Which of 10 crystals that contain selenium has a band gap of 2.027 eV, within 0.090 eV? Candidates are calculated one at a time with SCAN in VASP. Structure relaxation was done separately, with r2SCAN.

The following table gives the mean atomic mass of every candidate, known in advance.

| candidate | mean atomic mass (u) |
|---|---|
| Zn4BeSe5 (I-4) | 66.54 |
| Sn3SeS2 (P-3m1) | 83.20 |
| BaMoSe4 (I4_1/a) | 91.53 |
| CdPtTeSe (P4/mmm) | 128.52 |
| SnSb2Te2Se2 (R-3m) | 110.77 |
| K2SeBr6 (Fm-3m) | 70.73 |
| Cd3Se2S (Cm) | 87.87 |
| SrZrSe3 (P6_3/mmc) | 83.15 |
| LiInSe2 (I-42d) | 69.93 |
| RbNaSe (half-Heusler) | 62.48 |

Within crystals that contain selenium, candidates with a higher mean atomic mass have mostly shown a smaller band gap in earlier results, which directs the selection.

SrZrSe3 comes first and gives 0.000 eV.

Next, with a lower mean atomic mass: RbNaSe (62.48 u), giving 2.223 eV.

Linear estimate: mean atomic mass of about 64.30 u. Nearest remaining candidate: Zn4BeSe5 (66.54 u), giving 2.265 eV.

The step to Zn4BeSe5 led away from the target, which shows that mean atomic mass is only a rough guide. The search proceeds. Since the value is too high, the next candidate is K2SeBr6, whose mean atomic mass is higher (70.73 u). Result: 1.873 eV.

The linear estimate from the last two results is a mean atomic mass of about 69.08 u. The closest candidate left is LiInSe2, at 69.93 u, which gives 2.049 eV.

With this crystal the target 2.027 eV is met, and the search ends after five runs.